# Finding the thickness of a film with (111) faces that gives Pd (fcc) the mean nearest-neighbour distance we want

For Pd (fcc), we look for the thickness of a film with (111) faces that brings the mean nearest-neighbour distance to 2.731 Å, within 0.002 Å. Each run uses EAM in LAMMPS. The runs are limited to 4.5, 8.9, 13.4 and 17.9 Å, and nothing in between.

The first run, at 4.5 Å, gives 2.680 Å. Starting at an end of the range, we get a value that is too low. That leaves one direction to search in. 13.4 Å comes next and gives 2.723 Å.

That step goes the right way but not far enough, so we push on to 17.9 Å, which gives 2.730 Å. We now hit 2.731 Å within the tolerance, which finishes the search after three runs.